**Searching crystals that contain magnesium for a given band gap**

We have 13 crystals that contain magnesium, and we want the one whose band gap comes to 0.7 eV, give or take 0.1 eV. Each candidate gets its own PBEsol calculation in the unnamed code.

We start from what earlier calculations tell us about the mean nearest-neighbour distance of each candidate:

| candidate | structure | mean nearest-neighbour distance (Å) |
|---|---|---|
| MgRu | WC type | 2.73 |
| MgZr3 | I4/mmm | 3.10 |
| SrMg2AlIn | I4mm | 2.92 |
| Mg2C3 | Pnnm | 1.67 |
| MgZnO2 | C2/c | 2.11 |
| MgAg2SnSe4 | I-42m | 2.58 |
| Li2Mg2BiAs | P4mm | 2.72 |
| MgCdO2 | P-4m2 | 2.04 |
| MgHgS2 | R3m | 2.47 |
| MgF2 | rutile | 1.99 |
| NaMgAlSe3 | C2/c | 2.47 |
| MgTiO3 | C2/m | 1.89 |
| MgAg2GeSe2S2 | Fmm2 | 2.37 |

Among crystals that contain magnesium, earlier results show that a larger mean nearest-neighbour distance mostly comes with a smaller band gap. This guides which candidate we try next.

The first candidate is SrMg2AlIn, which gives 0.0 eV. With the value below the target, MgRu is tried next for its smaller mean nearest-neighbour distance of 2.73 Å. The result is 0.0 eV. This is below the target. The next crystal is MgHgS2, whose mean nearest-neighbour distance of 2.47 Å is smaller. It gives 0.7 eV. So this crystal is the one we wanted, and we are done.